This entry determines the biaxial strain in its plane at which the band gap of WTeSe (single layer) reaches 0.936 eV, within 0.040 eV, using r2SCAN calculations in the unnamed code. Of all possible settings, only 0, +1.5, +3 and +4.5 % are covered by calculations.

Starting at 0 % yields 1.425 eV.

Too high a value at the very first setting, which lies at one end of the range, leaves settings on one side only. Of these, +3 % is tried next and gives 0.963 eV. Here the result is close enough to 0.936 eV to fall within the tolerance, which ends the search.